The aim is to find the share of In replaced by Bi at which InAgO2 (R-3m) has a lattice parameter a of 3.405 Å (within 0.020 Å), using PBEsol calculations carried out with the unnamed plane-wave code. Only the settings 0, 33.3, 66.7 and 100 % were accessible in the calculations.

At 0 %, the initial value is 3.283 Å. Here the opening run sat at a limit of the range and came out too low. The search therefore turns to the remaining side, where 33.3 % gives 3.393 Å. This lies within the tolerance, so the search ends here.